At which thickness of a film with (100) faces does the electron affinity of PbClF (P4/nmm) reach 3.16 eV, within 0.01 eV? Calculations with LDA in Quantum ESPRESSO 7.5 answer this. The available settings are 4, 6, 8 and 10 Å, and no others can be run.

The first setting is 6 Å, and it gives 3.22 eV.

The result is too high, but a single run does not show the direction. The next run, at 10 Å, gives 3.16 eV. This result is close enough to the target, so no further run is needed.